The electron affinity of films that contain aluminium: a screening study

The task is to find, among 13 films that contain aluminium, one with an electron affinity of 4.14 eV, within 0.08 eV. Candidates are calculated one after another with HSE06@PBE in GPAW 26.7.0. All calculations start from structures previously relaxed with PBE. Earlier calculations provide the band gap of all candidates, listed here.

| candidate | crystal structure | film | band gap (eV) |
|---|---|---|---|
| AlGaInAs3(010) | Imm2 | 8.3 Å | 1.704 |
| AlN(0001) | P6_3/mmc | 14.6 Å | 4.322 |
| AlGa5P6(010) | Cm | 17.5 Å | 1.795 |
| AlGa4P5(100) | Imm2 | 7.8 Å | 2.029 |
| Al2Ga3AsP4(100) | Imm2 | 3.9 Å | 2.718 |
| Al2O3(11-20) | R-3c | 7.2 Å | 4.931 |
| InAlSb2(11-20) | R3m | 6.8 Å | 0.640 |
| AlGa5As6(010) | Cm | 6.1 Å | 0.937 |
| AlBN2(010) | Cm | 8.2 Å | 3.216 |
| GaAlP2(11-20) | R3m | 3.9 Å | 2.844 |
| AlGa2In3As3P3(10-10) | P31m | 6.2 Å | 1.516 |
| Al2InAsP2(010) | – | 12 Å, As at the surface | 1.672 |
| AlGa2P3(010) | – | 12 Å, P at the surface | 1.872 |

For films that contain aluminium, earlier results suggest that the electron affinity is mostly smaller where the band gap is larger. We use this as a guide.

The search begins with AlBN2(010), for which the electron affinity is 2.39 eV. The result is too low. Going to a smaller band gap leads us to InAlSb2(11-20) (band gap 0.640 eV), with a result of 4.39 eV. A linear estimate from the last two results places the target near a band gap of 0.962 eV. The nearest remaining candidate is AlGa5As6(010) (0.937 eV), which yields 4.55 eV. The result for AlGa5As6(010) moved away from the target, against the rule of thumb, so the band gap is not the only factor. We continue the search. Because the last result is too high, the next choice is Al2InAsP2(010), a crystal with a larger band gap (1.672 eV). It gives 4.04 eV. From a straight line through the two most recent results, the target corresponds to a band gap of about 1.528 eV. The closest remaining crystal is AlGa2In3As3P3(10-10) (1.516 eV), with a result of 4.19 eV. This crystal therefore meets the target of 4.14 eV, and the search is complete.